## Which pressure gives ZnGaS2Cl (P2/m) the required volume per atom

PBE calculations in GPAW 26.7.0 locate the pressure that gives ZnGaS2Cl (P2/m) a volume per atom of 19.28 Å³, within 0.10 Å³. The setup permits calculations at 0, 1.5, 3 and 4.5 GPa and at no other settings.

The first run, at 0 GPa, gives 21.24 Å³.

The current result is too high, and pressure lowers the volume per atom. The search therefore tries 1.5 GPa next and obtains 20.45 Å³.

That moves toward the target but falls short, so we continue to 3 GPa and get 19.81 Å³.

From the last two runs, a linear estimate gives about 4.2 GPa. The closest setting is 4.5 GPa, and it gives 19.27 Å³.

This lies within the tolerance around the target of 19.28 Å³, so the search stops after four runs.